Using PBEsol in VASP, I calculated the mean nearest-neighbour distance for one candidate at a time, to find which of 12 crystals of space group Pm reaches 2.4102 Å within 0.0200 Å.

The known values of mean atomic mass for the candidates are these:

| candidate | mean atomic mass (u) |
|---|---|
| Si5PbN8 | 32.83 |
| PdIr2RuGe4 | 110.31 |
| CuAg5Sn2 | 105.04 |
| In3Ni3Sn2 | 94.74 |
| MgGa2In2CdO8 | 45.27 |
| Ti2CoPdSi4 | 46.68 |
| Lu2CuAgS4 | 81.20 |
| Al2Ga2In2Sb5As | 92.23 |
| Si7Sn | 39.41 |
| NiPd3Pt2Ge3 | 109.56 |
| Al2GaIn5Sb5P3 | 87.47 |
| Zn3HgS4 | 65.62 |

Among crystals of space group Pm, a higher mean atomic mass has mostly gone together with a larger mean nearest-neighbour distance in earlier results, and this guided the search.

For Al2Ga2In2Sb5As, the first candidate, the result was 2.6263 Å. The result being too high, the next candidate was Zn3HgS4, which has a lower mean atomic mass (65.62 u). It gave 2.3432 Å. A linear estimate from the last two results gives a mean atomic mass of about 71.92 u. The closest remaining candidate is Lu2CuAgS4, with 81.20 u, which gave 2.4064 Å. This is the crystal I was looking for, so the search ends here.